The strain along [100] under uniaxial stress at which the Fermi velocity of VNiPt (Imm2) reaches 3.647 ×10⁵ m/s, within 0.030 ×10⁵ m/s, was sought by calculations at the PBEsol level with GPAW. Only the settings -2, -1, 0, +1 and +2 % can be used for the runs.

The first run, at +2 %, gave 3.344 ×10⁵ m/s. A value below the target was obtained in the first run, which used a setting at one end of the range. The search is therefore continued on the one remaining side, with 0 %. The result is 3.626 ×10⁵ m/s. The target is reached at 0 %, with 3.626 ×10⁵ m/s. The search was thus completed after two runs.